Among 12 crystals that contain silicon, we searched for one with a formation energy of −2.012 eV/atom to within 0.100 eV/atom. Each candidate was calculated in turn with MACE-MPA-0 as implemented in MACE.

The table below lists the volume per atom of each candidate, taken from earlier calculations.

```
candidate           volume per atom (Å³)
Si2Ge3Pb (C222_1)                   24.6
HfSi2GeO8 (I-4m2)                   10.3
TiNiSi2 (Pmn2_1)                    12.9
Si7Sn (R3)                          19.9
FeSi2 (P4/mmm)                      12.6
Ta2Ni3Ru2Si8 (R3m)                  15.0
Zr2HfSiO8 (Pmmm)                    11.9
HfCoNiSi2 (C2/m)                    13.6
Si3Ge3Sn2 (Pc)                      25.1
SiCO4 (C222_1)                      10.6
IrRuSi2 (P2_1)                      13.1
ZrSi2GeO8 (P-1)                      9.6
```

The search is guided by a trend seen in earlier results for crystals that contain silicon. In these, a larger volume per atom is mostly accompanied by a higher formation energy.

1. The first calculation, for HfSi2GeO8, gave −2.644 eV/atom.
2. With the result below the target, we turned to TiNiSi2, whose volume per atom of 12.9 Å³ is larger. It yielded −0.570 eV/atom.
3. The last two results define a straight line that reaches the target at a volume per atom of about 11.1 Å³. The nearest remaining candidate, SiCO4 with 10.6 Å³, gave −1.964 eV/atom.

It is therefore the crystal that was looked for. The search required three runs.